### Picking one of the crystals of space group P-6m2 by its elastic constant C33

Our candidates are 9 crystals of space group P-6m2. The goal is an elastic constant C33 of 509 GPa, within 30 GPa. Each calculation uses PET-OMat-S in UPET and covers one crystal.

First, the mean nearest-neighbour distance of every candidate. Earlier calculations give these values:

| candidate | mean nearest-neighbour distance (Å) |
|---|---|
| TaCr5N6 | 2.0492 |
| HfSiN2 | 2.1327 |
| Ba3BiP | 3.2270 |
| LiLa2ZnIn2 | 3.0225 |
| Fe2PI | 2.4142 |
| Cr2W3N5 | 2.1222 |
| Li2TiZnO4 | 1.9345 |
| V5W2N7 | 2.0978 |
| VAlHN2 | 1.8309 |

We can lean on earlier results for crystals of space group P-6m2. In those, crystals with a larger mean nearest-neighbour distance mostly had a lower elastic constant C33. The choice follows this trend.

First candidate: Cr2W3N5. Its elastic constant C33 is 570 GPa.

That is too high. So next we pick a crystal with a larger mean nearest-neighbour distance: HfSiN2, at 2.1327 Å. It gives 498 GPa.

This is the crystal we were looking for.